Which thickness of a film with (11-20) faces gives ZnGeN2 (R3m) a minimum direct gap of 0.44 eV within 0.02 eV? Runs with PBEsol in GPAW 26.7.0 answer this. Calculations can be run at 4.8, 6.4, 8 and 9.5 Å and at no other settings.

The first run, at 9.5 Å, gives 0.35 eV. Since the first run, at an extreme setting, fell short, the remaining candidates all lie on one side. 6.4 Å gives 0.80 eV. Since the target falls between the runs at 6.4 Å and 9.5 Å, 8 Å is next. It gives 0.45 eV. The search is complete after three runs, as this result lies within tolerance.

All runs, in the order made:

```
thickness (Å)	minimum direct gap (eV)
9.5	0.35
6.4	0.80
8	0.45
```